In this example we ask which of 10 films that contain scandium has an ionisation energy of 7.37 eV, within 0.10 eV. The ionisation energy is calculated for one candidate at a time, using PBEsol in VASP.

The table below lists the band gap of each candidate, as known from earlier calculations.

```
candidate         crystal structure                    film  band gap (eV)
ScCuS2(11-20)                  P3m1                   7.4 Å            1.4
Sc5InN6(100)                   C2/m                   9.6 Å            0.6
ScVO4(101)                   I4_1/a                   4.4 Å            3.2
ScInO3(100)                    C2/m                  11.5 Å            2.0
Sc3Ga2N5(001)                  C2/m                   9.8 Å            0.9
ScAlIn2N4(11-20)                  –  7 Å, Al at the surface            1.4
Ba9Sc2GaN9(0001)                  –  8 Å, Sc at the surface            0.4
ScGaN2(001)                   Fd-3m                   4.4 Å            1.5
Y2Sc2InN5(110)                 I4mm                   7.0 Å            0.9
ScGaIn2N4(11-20)                  –  7 Å, Ga at the surface            1.4
```

Among films that contain scandium, a larger band gap has mostly gone together with a higher ionisation energy in earlier results. This helps us decide which candidate to try next.

1. For the first run we choose Ba9Sc2GaN9(0001), and obtain 2.41 eV.
2. The result falls short of the target. Following the rule of thumb, we move to a larger band gap and calculate ScInO3(100), whose band gap is 2.0 eV. The result is 6.19 eV.
3. Since the value is too low, the next candidate should have a larger band gap. We take ScVO4(101) (3.2 eV) and find 7.39 eV.

This crystal meets the target within the tolerance, which concludes the search.